The aim was a mean nearest-neighbour distance of 2.7819 Å for TiTe2 (R3m), within 0.0200 Å, by adjusting the share of Te replaced by S. All runs were r2SCAN+D3(BJ) calculations in the unnamed code. The calculations can only be run at 0, 33.3, 50, 83.3 and 100 %.

To begin with I did a run at 33.3 % and got 2.5689 Å. This falls short of the target. With only one point it is unclear in which direction to move, so the next run was at 83.3 %, which gave 2.4569 Å. Moving that way made matters worse, so the next run was on the other side, at 0 %, and it came out at 2.7824 Å. That falls within the tolerance, so no further runs were needed.